The aim is to find, among 9 crystals that contain nitrogen, one with a band gap of 1.5 eV to within 0.1 eV. Each candidate was calculated in turn with HSE06 in VASP 6.6.1. The crystal structures had been relaxed beforehand with r2SCAN.

Known values of the mean atomic mass for the candidates are as follows.

| candidate | mean atomic mass (u) |
|---|---|
| Ga5InAs2N4 (P3m1) | 55.78 |
| Al2InN3 (Cmc2_1) | 35.13 |
| ScInN2 (P4/nmm) | 46.95 |
| YSc2InN4 (R-3m) | 43.71 |
| Sc2Al3InN6 (C2/m) | 30.81 |
| AlN (wurtzite) | 20.49 |
| ScAlGa2N4 (P3m1) | 33.43 |
| Al4P3N (Amm2) | 26.86 |
| AlGa4N5 (I-4m2) | 37.59 |

Among earlier results for crystals that contain nitrogen, those with a higher mean atomic mass mostly have a smaller band gap, which guides the choice here.

For ScAlGa2N4, the first candidate, the band gap is 3.8 eV. The value is too high, so the next candidate, ScInN2, has a higher mean atomic mass (46.95 u). It yields 1.5 eV. That identifies the crystal sought, and no further candidates are needed.